### Finding the pressure that gives Ni4GeSn (P-6m2) a target lattice parameter c

The question is at which pressure the lattice parameter c of Ni4GeSn (P-6m2) reaches 5.130 Å, within 0.004 Å. This is answered by calculations with r2SCAN in GPAW. Only a fixed set of settings can be used for the runs, namely 0, 2.5, 5 and 7.5 GPa.

At 7.5 GPa, a value of 5.054 Å is obtained. The value so far is too low. Since pressure usually shortens the lattice parameters, the next run uses 5 GPa, which gives 5.078 Å. A linear estimate from the last two runs puts the target at about -0.4 GPa. The closest setting available, 0 GPa, was used and gives 5.131 Å. The result is close enough to the target of 5.130 Å, and three runs were needed in total.

For reference, the complete set of runs is given below, in the order in which they were performed.

```
pressure (GPa)  c (Å)
7.5             5.054
5               5.078
0               5.131
```